Finding the biaxial strain in the (110) plane that gives Ta (bcc) the wanted volume per atom

To find at which biaxial strain in the (110) plane the volume per atom of Ta (bcc) comes to 18.66 Å³, within 0.03 Å³, we ran calculations with PET-OMat-S in UPET. Runs are possible at 0, +1.5, +3 and +4.5 % and at no other setting.

Starting at 0 %, the calculation gives 18.25 Å³.

The value so far is too low. Since stretching a crystal usually gives it more volume, the next run moves to +1.5 %, which gives 18.43 Å³.

Drawing a straight line through the last two results gives about +3.4 % for the target. The closest setting that can be run is +3 %. It gives 18.65 Å³.

This meets the tolerance, and no further runs are needed.